At which pressure does PbTe (CsCl type) reach a volume per atom of 29.47 Å³, within 0.10 Å³? We answer this with r2SCAN calculations in the unnamed code. We can run at 0, 1.5, 3 and 4.5 GPa only.

Starting at 3 GPa, the calculation yields 29.79 Å³.

It is known that pressure lowers the volume per atom. As the current value is too high, the search moves to 4.5 GPa and obtains 29.05 Å³. Neither 3 GPa nor 4.5 GPa, which are neighbours among the available settings, gives a result within the tolerance, although 29.47 Å³ lies between the two. Of these, 3 GPa is closer, with 29.79 Å³. A linear estimate places the target near 3.6 GPa.